For PbS (rock salt) we set out to find the strain along [001] under uniaxial stress at which its transverse strain reaches -0.08 %, within 0.01 %, by calculation with PET-OMat-S in UPET. The set of settings we were able to run comprises -1.5, -0.75, +0.75 and +1.5 % and nothing else.

Our starting point was -0.75 %, where the calculation gave 0.07 %.

The value obtained so far was too high, and since a crystal that is stretched in one direction usually shrinks across it, the search moved to +0.75 %, which gave -0.08 %. This lies within the tolerance, so the search ended here after two runs.